### Among crystals of space group Fm-3m that contain oxygen, one crystal with the wanted maximum zone-centre phonon frequency without LO shift

This search covers 14 crystals of space group Fm-3m that contain oxygen. The target is a maximum zone-centre phonon frequency without LO shift of 919 cm⁻¹, within 7 cm⁻¹, calculated with SevenNet-l3i5 in SevenNet for one candidate at a time. Earlier calculations give the bulk modulus of each candidate, listed below.

```json
[
  {"candidate": "NaNb2BiO6", "bulk modulus (GPa)": 167.49},
  {"candidate": "Ba2ZrNbO6", "bulk modulus (GPa)": 155.24},
  {"candidate": "ZnRePb2O6", "bulk modulus (GPa)": 129.94},
  {"candidate": "Ba2ScTiO6", "bulk modulus (GPa)": 142.27},
  {"candidate": "Sr2HfPbO6", "bulk modulus (GPa)": 132.23},
  {"candidate": "La2ScGaO6", "bulk modulus (GPa)": 164.26},
  {"candidate": "Ba2HfPbO6", "bulk modulus (GPa)": 136.83},
  {"candidate": "NaHf2BiO6", "bulk modulus (GPa)": 169.08},
  {"candidate": "TaNbAg2O6", "bulk modulus (GPa)": 200.98},
  {"candidate": "Ba2HfTiO6", "bulk modulus (GPa)": 159.59},
  {"candidate": "Y6Al2O", "bulk modulus (GPa)": 56.70},
  {"candidate": "La2TiZnO6", "bulk modulus (GPa)": 169.56},
  {"candidate": "Sr2TiPbO6", "bulk modulus (GPa)": 142.81},
  {"candidate": "LaYAl2O6", "bulk modulus (GPa)": 199.48}
]
```

For crystals of space group Fm-3m that contain oxygen, previous results indicate that the maximum zone-centre phonon frequency without LO shift is mostly higher where the bulk modulus is higher. Candidates are chosen accordingly.

1. The first candidate is NaHf2BiO6, whose maximum zone-centre phonon frequency without LO shift comes out as 878 cm⁻¹.
2. As the value is below the target, La2TiZnO6 is tried next, having a higher bulk modulus (169.56 GPa). It yields 791 cm⁻¹.
3. Against the rule of thumb, La2TiZnO6 lies further from the target. Other factors besides the bulk modulus evidently play a part, and the search goes on. As the value is below the target, TaNbAg2O6 is tried next, having a higher bulk modulus (200.98 GPa). It yields 921 cm⁻¹.

This matches the target of 919 cm⁻¹ within the tolerance, so the search is complete.